# Identification of a crystal with a given electron affinity among films with (001) faces that contain oxygen

This section searches 15 films with (001) faces that contain oxygen for an electron affinity of 3.08 eV within 0.10 eV, calculating one candidate at a time with HSE06@PBE in GPAW. The structures used here are those obtained earlier by relaxation with PBEsol.

From earlier calculations, the band gap of the candidates is as follows.

```
candidate         crystal structure                    film  band gap (eV)
Si5Se2O8(001)                     –  9 Å, Se at the surface           3.53
AgAsO2(001)                      C2                   6.3 Å           3.53
ZrHfO4(001)                    P2/c                   7.9 Å           5.44
Zr3Hf3S4O8(001)                   –   8 Å, S at the surface           3.36
MoPbO4(001)                  I4_1/a                   6.0 Å           4.43
ZnWO4(001)                     P2/c                   9.8 Å           4.75
HfGeO4(001)                  I4_1/a                  10.5 Å           5.61
Li2HIO(001)                    Pnma                  13.0 Å           4.82
Zr3Si3Se4O8(001)                  –  8 Å, Se at the surface           1.24
SrO(001)                  rock salt                   7.7 Å           3.77
SiO2(001)                      C2/c                   3.4 Å           6.61
GaInO3(001)                    C2/m                  11.8 Å           2.15
MgSn2O5(001)                   Cmcm                  15.3 Å           2.66
Zr3Ge2O10(001)                    –  8 Å, Ge at the surface           4.41
Ta3In3Te4O8(001)                  –  8 Å, Te at the surface           0.71
```

Earlier results for films with (001) faces that contain oxygen show that those with a larger band gap mostly have a smaller electron affinity. This guides the choice of the next candidate. The first candidate is ZnWO4(001), whose electron affinity comes out as 4.30 eV. The value lies above the target. Choosing a larger band gap, the next candidate is HfGeO4(001) at 5.61 eV, giving 3.26 eV. Since the value is too high, the search moves to a larger band gap and takes SiO2(001) (6.61 eV), which yields 3.13 eV. This is the crystal that was looked for, and the search stops here.